Which of 14 crystals of space group Amm2 has a transverse speed of sound of 4.8 km/s, within 0.1 km/s? This was determined by calculating the transverse speed of sound of one candidate at a time in the unnamed plane-wave code with PBEsol.

Earlier calculations provide volume per atom for all candidates, as summarised below.

```
candidate   volume per atom (Å³)
W2SiGe3                   14.519
WMoSiGe3                  14.474
Y3BiSe2O4                 17.366
TiNbAl4                   15.704
Al4SbAs3                  24.353
V3Rh5                     13.208
Ti3Mo3Si4                 14.351
Al4SiSnO10                10.149
Ti3Nb3Si4                 15.190
WMoO6                     13.984
In4As3P                   27.486
WMoSi2Ge2                 14.083
Hf3Ta5N8                  10.760
TaNbVN3                    9.938
```

For crystals of space group Amm2, earlier results show that a larger volume per atom mostly goes with a lower transverse speed of sound. This was used to guide the choice.

The search begins with TiNbAl4. Its transverse speed of sound comes out as 4.5 km/s.

This is too low, so a crystal with a smaller volume per atom is taken next: WMoO6, with a volume per atom of 13.984 Å³. It gives 3.3 km/s.

The rule of thumb fails for WMoO6, whose result is further from the target. This shows that volume per atom is not the whole story, and the search continues. As the result is below the target, TaNbVN3 was chosen next for its smaller volume per atom (9.938 Å³). This gives 4.9 km/s.

This crystal is thus the one that was sought, found after three runs.